# Finding the strain along [001] under uniaxial stress that gives LiLu2Pt (Heusler) the wanted volume per atom

The question here is at which strain along [001] under uniaxial stress the volume per atom of LiLu2Pt (Heusler) reaches 20.46 Å³, within 0.01 Å³. We answer it with SevenNet-l3i5 calculations in SevenNet 0.13.0. Only a fixed set of settings is available for runs, namely -0.8, 0, +0.8 and +1.6 %.

The first result, at 0 %, is 20.42 Å³.

Given that stretching a crystal usually gives it more volume, and with the last value too low, the search moves on to +0.8 %. That run gives 20.46 Å³. With that, the result is inside the tolerance and no further runs are needed.